For WMo (Imma), which strain along [010] under uniaxial stress gives a Fermi velocity of 7.146 ×10⁵ m/s? A result within 0.010 ×10⁵ m/s counts. We find out with PBEsol in CP2K 2026.2. Keep the available settings in mind. They are -2.4, -1.2, 0, +1.2 and +2.4 %, and nothing in between.

The first try is at 0 %, and it gives 7.192 ×10⁵ m/s. That is too high. One run does not tell us which way to go, so we try a second setting, +2.4 %. It gives 7.091 ×10⁵ m/s. A straight line through the last two runs reaches the target at about +1.1 %. The nearest available setting is +1.2 %. It gives 7.151 ×10⁵ m/s. Good, that is within the tolerance. No more runs are needed.